We search 13 crystals of space group P-3m1 for a volume per atom of 17.4 Å³ within 0.5 Å³, running PBE in VASP on one candidate after another. The table below lists the known mean atomic mass of each candidate.

| candidate | mean atomic mass (u) |
|---|---|
| Zn2SnN2 | 55.5 |
| MgCd3O2 | 65.6 |
| Cu | 63.5 |
| PdPtSe2 | 114.9 |
| HfNbTe4 | 130.3 |
| Li3Si2 | 15.4 |
| ScAl3N3 | 24.0 |
| AlO | 21.5 |
| Ti2SiGe2 | 53.8 |
| Li3ZrO | 25.6 |
| Mg2B3 | 16.2 |
| Sn3Bi2O3 | 102.8 |
| Ti2PTe2 | 76.4 |

Among crystals of space group P-3m1, those with a higher mean atomic mass mostly have a larger volume per atom, according to earlier results. We use this to choose the next candidate. We start with Sn3Bi2O3, which gives 38.9 Å³. The result exceeds the target. We move to a lower mean atomic mass and take Li3Si2 (15.4 u), which yields 15.9 Å³. A straight line through the last two results puts the target at a mean atomic mass of about 21.1 u. The closest remaining candidate is AlO, at 21.5 u, and it gives 14.9 Å³. The value for AlO goes the wrong way despite its mean atomic mass. The rule of thumb has limits, and the search carries on. To raise the value, we pick a crystal with a higher mean atomic mass, Li3ZrO at 25.6 u. It gives 17.6 Å³. That result matches the target within the tolerance, and this crystal is the one the search looks for.